A screen of films that contain zinc by ionisation energy

The question here is which of 10 films that contain zinc reaches an ionisation energy of 7.6 eV, give or take 0.1 eV. We calculated the ionisation energy one candidate at a time, using PBEsol in GPAW 26.7.0. For each candidate, the band gap is known from previous calculations:

| candidate | crystal structure | film | band gap (eV) |
|---|---|---|---|
| Mg2ZnO3(001) | I4/mmm | 12.7 Å | 2.2 |
| MgZn3O4(11-20) | P3m1 | 6.5 Å | 1.8 |
| Zn2AsI(11-20) | P3m1 | 8.3 Å | 1.6 |
| Zn3HgS4(010) | Cm | 9.6 Å | 1.8 |
| Zn2CdHgS4(010) | Cm | 3.9 Å | 2.4 |
| MgZn2O3(010) | Imm2 | 9.7 Å | 1.7 |
| MgZnO2(010) | C2/m | 4.5 Å | 0.2 |
| ZnSiO3(001) | C2/m | 16.6 Å | 2.7 |
| CaZn2Sb2(11-20) | P-3m1 | 6.6 Å | 0.4 |
| ZnBe2CdTe3Se(010) | Cm | 4.1 Å | 2.6 |

Earlier results for films that contain zinc show that those with a larger band gap mostly have a higher ionisation energy. We used this to guide which candidate to try.

We started with Mg2ZnO3(001), which gives 4.5 eV.

The value is below the target, so we picked ZnBe2CdTe3Se(010), which has a larger band gap (2.6 eV). Its result is 5.6 eV.

Since this is too low, the next candidate should have a larger band gap. We chose ZnSiO3(001) (2.7 eV) and got 7.6 eV.

This matches 7.6 eV within the tolerance, so the search is over.